### The thickness of a film with (010) faces at which ZrNi (Cmcm) reaches a target density of states near the Fermi level

To find the thickness of a film with (010) faces giving ZrNi (Cmcm) a density of states near the Fermi level of 1.014 states/eV per atom (tolerance 0.007 states/eV per atom), a series of LDA calculations was carried out in CP2K 2026.2. All structures used here had previously been relaxed with PBE. Results can only be obtained for 5, 10, 15 and 20 Å.

At 20 Å, the first calculation gives 0.873 states/eV per atom. With the first result too low at an end of the range, only one side of the settings was left to try. Setting 15 Å came next and yielded 0.913 states/eV per atom. This moved towards the target but fell short. A run further on, at 10 Å, gives 0.935 states/eV per atom. The change was in the right direction but insufficient. At 5 Å, further along, the result is 1.012 states/eV per atom. The result is within the tolerance, and no further runs are needed.